We search 14 crystals of three elements for an elastic constant C13 of 57.9 GPa, allowing 6.0 GPa. The elastic constant C13 of each candidate is computed separately with PBEsol in VASP. Below is the volume per atom of each candidate, as obtained in earlier calculations.

```
candidate	structure	volume per atom (Å³)
CaSn2Sb2	P-3m1	30.9
SrCa2Sb2	P-3m1	35.2
Zn2SeS	P4/mmm	17.1
LiGaO2	P4/mmm	8.4
Ti3Rh2Mo	P4/mmm	14.7
Al2CoAg	P4/mmm	13.6
InAgSe2	R-3m	21.7
MgCu3O4	P4/mmm	9.2
Al2GaN3	I-4m2	10.8
ZnBeS2	P3m1	16.7
NaAgCl2	R3m	27.1
Cd2HgTe3	P3m1	34.4
BaPbH6	R-3m	13.2
Cs2HgO2	I4/mmm	27.8
```

For crystals of three elements, earlier results link a larger volume per atom to a lower elastic constant C13 in most cases. Candidates are picked with this in mind.

The first result, for Cd2HgTe3, is 28.5 GPa.

This is too low, so the next candidate has a smaller volume per atom: CaSn2Sb2, with 30.9 Å³. It gives 14.9 GPa.

CaSn2Sb2 did not follow the expected trend: its result lies further from the target. Other factors besides the volume per atom matter, and the search continues. To raise the value, the next candidate has a smaller volume per atom. This is InAgSe2 at 21.7 Å³, giving 58.7 GPa.

This is within the tolerance, so this crystal is the one sought.